Runs with PBEsol in VASP determine at which biaxial strain in the (0001) plane the mean nearest-neighbour distance of AlBAsN (R3m) equals 1.7669 Å, within 0.0010 Å. The available runs cover -3, -2, -1 and 0 % and no other settings.

Starting at 0 %, the calculation gives 1.7912 Å. The current result is too high, and stretching a crystal usually moves its atoms apart. The next run therefore uses -2 % and yields 1.7754 Å. A linear estimate from the last two runs puts the target near -3.1 %. We run at -3 %, the closest available setting, and obtain 1.7666 Å. This lies within the tolerance of the target, so the search ends here.

The table below gives each run in turn, in the order in which it was made.

```
strain (%)  mean nearest-neighbour distance (Å)
0                                        1.7912
-2                                       1.7754
-3                                       1.7666
```